# A search for a given minimum direct gap among crystals that contain sodium

Which of 13 crystals that contain sodium has a minimum direct gap of 0.6 eV, within 0.1 eV? The minimum direct gap is calculated with PBE in Quantum ESPRESSO, one candidate at a time. Structures were not relaxed with the method used here but earlier, with PBEsol. The mean atomic mass of each candidate is already known and is listed below:

<table>
<tr><th>candidate</th><th>mean atomic mass (u)</th></tr>
<tr><td>CsNaI2O8 (R-3m)</td><td>44.81</td></tr>
<tr><td>NaLi2CuS2 (P-6m2)</td><td>27.42</td></tr>
<tr><td>NaNO3 (R-3c)</td><td>17.00</td></tr>
<tr><td>Na2SnPbI6 (P4/mmm)</td><td>113.33</td></tr>
<tr><td>NaPTeSe (R3m)</td><td>65.13</td></tr>
<tr><td>NaMnAs (P4/nmm)</td><td>50.95</td></tr>
<tr><td>Na2Li2SeO (R3m)</td><td>25.81</td></tr>
<tr><td>Na2Mg2SbAs (Pmma)</td><td>48.55</td></tr>
<tr><td>RbNa2BiI6 (Fm-3m)</td><td>110.18</td></tr>
<tr><td>NaLiAl2O4 (C222_1)</td><td>18.49</td></tr>
<tr><td>NaAgF2 (R-3m)</td><td>42.21</td></tr>
<tr><td>NaLaTi2O6 (P4/mmm)</td><td>35.36</td></tr>
<tr><td>NaLaGe2O6 (I-42m)</td><td>40.32</td></tr>
</table>

For crystals that contain sodium, the mean atomic mass and the minimum direct gap mostly move in opposite directions in earlier results, with a higher mean atomic mass going with a smaller minimum direct gap. The choice below follows this.

As a first candidate, NaLaTi2O6 gives 2.2 eV.

With the value above the target, NaPTeSe is chosen for its higher mean atomic mass of 65.13 u. It yields 1.0 eV.

Since the result is too high, we pick a crystal with a higher mean atomic mass, namely RbNa2BiI6 (110.18 u), and get 2.4 eV.

Moving to RbNa2BiI6 took the value away from the target. Since mean atomic mass does not tell the whole story, the search continues. Since the result is too high, we pick a crystal with a higher mean atomic mass, namely Na2SnPbI6 (113.33 u), and get 0.6 eV.

That is within the tolerance, so this crystal is the answer, found after four runs.